For VClO (single layer), the biaxial strain in its plane is to be found at which the film height equals 4.85 Å to within 0.01 Å. The question is answered by calculations with LDA, using SIESTA 5.4.2. No settings other than 0, +1.2, +2.4 and +4.8 % were considered in the calculations.

First, a run at 0 % is performed, giving 4.99 Å.

The extreme setting used first gave too high a value. Consequently, only the settings on one side were left to be tried, and the run with +2.4 % followed, yielding 4.85 Å. The deviation from the target is within the tolerance. The search was therefore closed.